This search aimed to find, among 12 crystals that contain phosphorus, one whose formation energy came within 0.0300 eV/atom of -0.5952 eV/atom. Each candidate was calculated in turn with SCAN using GPAW.

Before the search, the mean nearest-neighbour distance of every candidate was available from earlier work, and these values were tabulated as follows.

| candidate | mean nearest-neighbour distance (Å) |
|---|---|
| ReMoP2 (P-3m1) | 2.4242 |
| Be2SiGeAs2P2 (P1) | 2.2218 |
| ScP (P6_3/mmc) | 2.6602 |
| AlGa2AsP2 (P3m1) | 2.3796 |
| HfMoP2 (P-3m1) | 2.5091 |
| TaP (WC type) | 2.5219 |
| AlGa3P4 (P-43m) | 2.3664 |
| GaBP2 (P3m1) | 2.0850 |
| Li4Zn4As3P (P-43m) | 2.5074 |
| Li4Zn4AsP3 (P-43m) | 2.4790 |
| AlGa3SbP3 (P3m1) | 2.4037 |
| BP (zinc blende) | 1.9614 |

In selecting candidates, I relied on the trend found earlier for crystals that contain phosphorus: those with a larger mean nearest-neighbour distance mostly showed a lower formation energy.

For the first candidate, ScP, the calculation gave a formation energy of -1.6608 eV/atom. To bring the value up, the search moved to a smaller mean nearest-neighbour distance: GaBP2, with 2.0850 Å, gave -0.1683 eV/atom. A straight line through the last two results placed the target at a mean nearest-neighbour distance of about 2.2495 Å. Of the remaining candidates, Be2SiGeAs2P2 came nearest, with 2.2218 Å, and gave -0.3355 eV/atom. A straight line through the last two results gave about 2.4343 Å for the mean nearest-neighbour distance at the target. The candidate left closest to this was ReMoP2, at 2.4242 Å, and it gave -0.3027 eV/atom. Against the rule of thumb, the result for ReMoP2 lay further from the target than before. The mean nearest-neighbour distance therefore did not account for everything, and the search proceeded. Since the result was too high, the next candidate was chosen with a larger mean nearest-neighbour distance. This was TaP (2.5219 Å), which gave -0.9624 eV/atom. Based on a linear estimate from the last two results, the target corresponded to a mean nearest-neighbour distance of about 2.4675 Å. Next came Li4Zn4AsP3, the nearest remaining candidate (2.4790 Å), which gave -0.6098 eV/atom. This crystal therefore matched the target of -0.5952 eV/atom, and the search was complete after six runs.